The volume per atom of TiAl3 (I4/mmm) depends on the strain along [001] under uniaxial stress, and r2SCAN runs in the unnamed code are used to find where it reaches 15.75 Å³, within 0.01 Å³. Runs are available only at the following settings: -0.8, 0, +0.8 and +1.6 %.

At -0.8 %, the first run yields 15.57 Å³. +0.8 % is chosen next because the value is too low and stretching a crystal usually gives it more volume. The calculation returns 15.75 Å³. The result matches the target 15.75 Å³ within the tolerance, so no further runs are needed.